## The mean nearest-neighbour distance of ZrN (rock salt) as a function of pressure

The aim was to find the pressure at which the mean nearest-neighbour distance of ZrN (rock salt) came to 2.2855 Å, within 0.0010 Å. The runs used CHGNet 0.3.0 in the chgnet package. Only a fixed set of settings was available for the simulations: 0, 2, 4, 6 and 8 GPa.

At 0 GPa, the starting point, the result was 2.3074 Å. The value so far was too high. Since pressure usually brings the atoms closer together, the next run used 4 GPa, which gave 2.2919 Å. The last two runs, joined by a straight line, pointed to roughly 5.7 GPa. At 6 GPa, the closest setting on offer, the result was 2.2849 Å. With that, the target of 2.2855 Å was met, and the search stopped.